The aim here is to find the pressure at which Pr2TiNiO6 (Fm-3m) has a volume per atom of 10.842 Å³, within 0.030 Å³. The volume per atom was calculated with PBEsol in VASP 6.6.1. The setting can take only the values 0, 4, 8 and 12 GPa, and no other values were available for the calculations.

The search begins at 0 GPa, with a result of 11.186 Å³.

At this point the value is too high. It is known that pressure lowers the volume per atom. Following this, we chose 4 GPa, which gives 10.968 Å³.

Fitting a straight line to the last two points gives an estimate of about 6.3 GPa. The next run is at the nearest available setting, 8 GPa, and gives 10.840 Å³.

With this, the target of 10.842 Å³ is met within the tolerance, and the search is finished after three runs.